## A step-by-step screen of crystals of two elements for a wanted density

This search asks which of 13 crystals of two elements reaches a density of 6.2 g/cm³, with a tolerance of 0.5 g/cm³. The calculations use revPBE in SIESTA and treat the candidates one by one.

To guide the search, we use the mean atomic mass, which is already known for every candidate and is listed in the following table.

\begin{tabular}{lr}
\hline
candidate & mean atomic mass (u) \\
\hline
W3Mo2 (I4/mmm) & 148.7 \\
AuSn4 (Ccce) & 134.4 \\
CuS2 (Pnnm) & 42.6 \\
LiAg3 (P6\_3/mmc) & 82.6 \\
NbW (CsCl type) & 138.4 \\
Co2Cu (P4/mmm) & 60.5 \\
YCu (CsCl type) & 76.2 \\
NaBr (P6\_3/mmc) & 51.4 \\
TiNi (P4/nmm) & 53.3 \\
HfN (rock salt) & 96.2 \\
ZnS (wurtzite) & 48.7 \\
ZrIr3 (Cu3Au type) & 167.0 \\
TiO2 (C222\_1) & 26.6 \\
\hline
\end{tabular}

For crystals of two elements, earlier results suggest that a higher mean atomic mass usually goes together with a higher density. This gives us a useful hint about which candidate to try next.

To get started, we calculate TiO2 and obtain 1.8 g/cm³. Since the result is too low, the next candidate should have a higher mean atomic mass. Co2Cu, at 60.5 u, gives 7.1 g/cm³. From a linear estimate based on the last two results, the target lies at a mean atomic mass of about 54.7 u. Among those left, TiNi is nearest (53.3 u) and gives 6.4 g/cm³. This crystal therefore meets the target of 6.2 g/cm³ within the tolerance, and the search stops after three runs.